This search looks among 12 crystals that contain nickel for a density of 6.73 g/cm³ within 0.20 g/cm³. Each candidate is calculated in turn with LDA in CP2K 2026.2. Known values of mean atomic mass for the candidates are collected below.

| candidate | structure | mean atomic mass (u) |
|---|---|---|
| Ni6BAs2 | P-62m | 56.98 |
| NiI | rock salt | 92.80 |
| Co2NiTe4 | spinel | 98.14 |
| Fe3NiP4 | Pm | 43.77 |
| NiHS2 | Cmcm | 30.96 |
| NiO | P4_2/mmc | 37.35 |
| Al2Ni | P2_1/m | 37.55 |
| TiZnNi2 | Heusler | 57.66 |
| Co3NiSi8 | R-3m | 38.35 |
| Ni3Sb | P6_3/mmc | 74.46 |
| NiCu | P3m1 | 61.12 |
| CoNiAsP | Pmm2 | 55.88 |

Earlier results for crystals that contain nickel show that those with a higher mean atomic mass mostly have a higher density. This guides the choice among the candidates. A first calculation on Ni6BAs2 yields 9.10 g/cm³. Too high. Next is NiHS2, whose mean atomic mass of 30.96 u is lower, with a result of 3.83 g/cm³. Next, Fe3NiP4 is chosen, since its mean atomic mass of 43.77 u lies nearest to the 45.28 u given by a straight line through the last two results. It gives 6.65 g/cm³. With this result the crystal that was looked for has been found.